The question is at which biaxial strain in the (0001) plane the band gap of TiSiC2 (P6_3mc) reaches 1.041 eV, within 0.003 eV. I answered it with PBE calculations in GPAW. Runs are limited to -1.5, 0, +1.5 and +3 %, and no other settings are available.

The first run, at +3 %, gives 1.086 eV. That first value was too high, and because it came from the setting at the edge of the range, there's just one direction left to try. +1.5 % came next and gave 1.048 eV.

Still not there, though the change went the right way. The next run, at 0 %, gives 1.032 eV. The target of 1.041 eV falls between the results for 0 % and +1.5 %, two neighbouring settings, yet neither one is close enough. +1.5 % comes nearest at 1.048 eV. Interpolating linearly between them puts the target at roughly +0.8 %.